**Tuning the strain normal to the plane of Ga2O3 (R-3c) by biaxial strain in the (0001) plane**

The aim is to find the biaxial strain in the (0001) plane at which the strain normal to the plane of Ga2O3 (R-3c) reaches 2.2 %, within 0.2 %. Calculations with PET-MAD-S 1.6 in UPET 0.3.1 answer this. Calculations could be carried out at -3, -1.5, +1.5 and +3 % and at no other settings.

At -1.5 %, the calculation yields 1.1 %. The result so far is too low. It is known that a crystal that is stretched in a plane usually gets thinner across it. The next run therefore uses -3 %. It gives 2.3 %. The tolerance is met, and the search stops after two runs. An interpolation between the runs places an exact value of 2.2 % near -2.88 %.